Among 11 carbon vacancies in crystals that contain carbon, we want one whose defect formation energy comes to 1.296 eV, within 0.100 eV. The calculations use PBE in VASP, one candidate at a time. Each candidate's maximum shift of a host atom is known from earlier calculations, as shown in this table:

```
candidate	crystal structure	defect	max. shift of a host atom (Å)
MgCO3	R-3c	C vacancy, cell of 39 atoms	0.047
Si2Ge3C	P3m1	C vacancy, cell of 23 atoms	1.337
ZrSiC2	P3m1	C vacancy (next to 1 Si and 3 Zr), cell of 31 atoms	0.142
HfSiC2	R3m	C vacancy (next to 3 Hf and 1 Si), cell of 27 atoms	0.216
Si3C	P3m1	C vacancy (site 2 of 2), cell of 31 atoms	1.371
WSiC2	P6_3mc	C vacancy (4-fold site), cell of 31 atoms	0.528
Ta3CN2	P-6m2	C vacancy, cell of 23 atoms	0.033
ZrTa4C5	C2/m	C vacancy (next to 6 Ta), cell of 29 atoms	0.101
Si8GeC7	Pm	C vacancy (site 1 of 7), cell of 31 atoms	0.244
ZrHfC2	P4/mmm	C vacancy (next to 2 Hf and 4 Zr), cell of 31 atoms	0.091
Zn5TeC2	P-62m	C vacancy, −2% biaxial strain in the (0001) plane, cell of 23 atoms	0.310
```

Earlier results for carbon vacancies in crystals that contain carbon show that those with a larger maximum shift of a host atom mostly have a lower defect formation energy. We use this to guide our choice.

First we calculate the C vacancy in MgCO3 and get a defect formation energy of 9.970 eV. The value is above the target. We move to a larger maximum shift of a host atom and pick the C vacancy in Si3C, with 1.371 Å, which gives 0.208 eV. A straight line through the last two results puts the target at a maximum shift of a host atom of about 1.223 Å. Of the crystals left, the C vacancy in Si2Ge3C comes nearest, with 1.337 Å, and it gives -1.714 eV. The C vacancy in Si2Ge3C moved us away from the target, which the rule of thumb did not predict. This shows that the maximum shift of a host atom is only part of the story. We continue the search. We are below the target, which points to a smaller maximum shift of a host atom. The next candidate is the C vacancy in WSiC2, with a maximum shift of a host atom of 0.528 Å, and it gives 0.401 eV. A linear estimate based on the last two results points to a maximum shift of a host atom of about 0.186 Å. We pick the C vacancy in HfSiC2, whose maximum shift of a host atom of 0.216 Å is nearest among the remaining crystals, and get 1.228 eV. This crystal matches the target of 1.296 eV, so we are done after five runs.